Take SnO2 (rutile). Which biaxial strain in the (110) plane gives it an in-plane stress of -11.390 GPa, to within 1.000 GPa? We'll find out by running LDA in CP2K. We can't pick any setting we like. We can run at -2, -1, +1 and +2 %, and only there.

The first run is at +2 %, and it gives 9.531 GPa. So far the value is too high. We know that more stretching needs more tensile stress. So the next setting is +1 %. It gives 5.020 GPa. The straight line through the last two results reaches the target near -2.6 %. So next is -2 %, the closest we have. That gives -11.733 GPa. That is inside the tolerance. We end the search after three runs.